The goal is to find the pressure that gives KLaZr2O6 (Pmm2) a density of 5.47 g/cm³, within 0.01 g/cm³. Calculations with PBE in CP2K 2026.2 are used for this. The set of possible settings is 0, 2, 4, 6 and 8 GPa, and no others can be run.

The first run, at 0 GPa, gives 5.23 g/cm³. So far the result is too low. Since pressure raises the density, the next setting should be 4 GPa. The run with 4 GPa gives 5.38 g/cm³. Following a straight line through the last two points, the target lies near 6.4 GPa. The next run is therefore at 6 GPa. It gives 5.45 g/cm³. The direction of the last step was correct. It was just too small. A run further on, at 8 GPa, gives 5.51 g/cm³. The target of 5.47 g/cm³ cannot be met with the available settings. It lies between the results of the neighbours 6 GPa and 8 GPa. Both results are outside the tolerance. The nearest is 6 GPa, at 5.45 g/cm³. The target would be reached at about 6.7 GPa on a straight line between them.